Target: a uniaxial stress of 1.2 GPa for NbB (Cmcm), to within 0.2 GPa, by varying the strain along [010] under uniaxial stress. Calculations were done with SevenNet-0 in SevenNet 0.13.0. We can carry out calculations at -1, -0.5, +0.5 and +1 %, and at no other settings.

A first calculation at +1 % yields 2.3 GPa. Because more stretching needs more tensile stress, a result that is too high calls for a move towards −0.5 %. That run gives −1.3 GPa. A straight line through the last two runs reaches the target at about +0.54 %. The nearest available setting is +0.5 %, which gives 1.1 GPa. That meets the tolerance, and the search finishes after three runs.

For reference, the table below gives every run in the order it was made.

| strain (%) | uniaxial stress (GPa) |
|---|---|
| 1 | 2.3 |
| −0.5 | −1.3 |
| 0.5 | 1.1 |